Which of these 12 point defects in crystals that contain thallium has a change in volume per atom of 0.366 %, within 0.060 %? Each candidate is calculated in turn, with PET-OMat-S in UPET. Earlier calculations give the distance to the site's neighbours of each candidate:

```
candidate	crystal structure	defect	mean distance to neighbours (Å)
In3TlN4	P3m1	Cd-doped, cell of 32 atoms	2.2678
Tl2Au	I4/mcm	6.25% Pb	3.5725
InTl	R-3m	Zn-doped, cell of 32 atoms	3.3469
InTlP2S7	C2	As-doped, cell of 33 atoms	2.2041
NbTl3Se4	I-43m	Ta-doped, cell of 32 atoms	2.4204
GaTlAsP	Pmm2	25% Si	2.4000
CsTlBrCl	P4mm	Cd-doped, cell of 32 atoms	2.5983
TlCl	rock salt	Mg-doped, cell of 32 atoms	2.5974
TlS	I4/mcm	Ge-doped, cell of 32 atoms	2.2634
YTlS2	R-3m	25% Sn	2.7556
AlTlS2	P6_3/mmc	Mn-doped, cell of 32 atoms	2.4363
MgTlH3	cubic perovskite	Cd-doped, cell of 40 atoms	2.8906
```

Earlier data on point defects in crystals that contain thallium help here. Those with a larger distance to the site's neighbours tend to have a smaller change in volume per atom. So the distance to the site's neighbours points to the next candidate.

The search begins with GaTlAsP with 25% Si, whose change in volume per atom is 0.027 %. Too low. Next comes a crystal with a smaller distance to the site's neighbours, Ge-doped TlS (2.2634 Å). Result: 0.345 %. The tolerance is met, so this is the crystal we wanted.